We need the biaxial strain in the (0001) plane that brings the minimum direct gap of Ga3InB4O12 (R32) to 2.68 eV, within 0.01 eV. Runs are made with PBE in VASP. We can run at -2.4, -1.6, -0.8 and 0 % and at no other setting.

The first run is at 0 %. It gives 2.59 eV.

Too low on the first run, which used an end setting. The remaining settings all lie on one side. Next: −0.8 %. Result: 2.68 eV. The result is close enough to 2.68 eV. The search ends here, after two runs.